Finding a target longitudinal speed of sound among crystals of space group P-6m2

Here is how I searched the 12 crystals of space group P-6m2 for one with a longitudinal speed of sound of 4.7 km/s, to within 0.2 km/s. Each longitudinal speed of sound was calculated separately with MACE-MPA-0 in MACE.

Earlier calculations give the volume per atom for every candidate, and I have collected these in the following table.

```
candidate  volume per atom (Å³)
Pd4Bi3Sb                 22.686
ErCo4Si                  13.639
HfTi5N6                   9.841
Cu3Ag3Sn2                17.076
VMnC2                     8.666
InCuSn2                  24.443
TiTaSi2                  15.461
Ni3Ag3Sn2                16.127
Ga2CO                    12.314
TiNbCo6                  12.069
LaYAu2O4                 18.291
In3Pd8Sn                 17.293
```

Among crystals of space group P-6m2, a larger volume per atom has mostly gone with a lower longitudinal speed of sound in earlier results, which helped decide which candidate to try.

To begin with I took In3Pd8Sn, which gave 3.8 km/s.

Being too low, the result pointed to a crystal with a smaller volume per atom. That was TiTaSi2, at 15.461 Å³, with a result of 4.7 km/s.

This is therefore the crystal the search was meant to find, reached after two runs.